The task: find among 8 crystals of space group P-6m2 one whose maximum zone-centre phonon frequency without LO shift is 319 cm⁻¹, within 30 cm⁻¹. I worked through the candidates one at a time with SevenNet-l3i5+D3(BJ) in SevenNet. Here is the mean atomic mass of each candidate, known in advance:

| candidate | mean atomic mass (u) |
|---|---|
| YSc2AlO6 | 30 |
| KCdHCO3 | 30 |
| Sc2AlBiO6 | 42 |
| InSe | 97 |
| GaInS2 | 62 |
| ScBe2N2Cl | 21 |
| Sc2AlInO6 | 33 |
| InTe | 121 |

Among crystals of space group P-6m2, earlier results suggest that a higher mean atomic mass mostly goes with a lower maximum zone-centre phonon frequency without LO shift. That gave me a way to choose.

I started with YSc2AlO6, which gives 801 cm⁻¹. Since the value is too high, I chose GaInS2, with a mean atomic mass of 62 u, which is higher. The result is 307 cm⁻¹. This is the crystal I was looking for, and the search ends after two runs.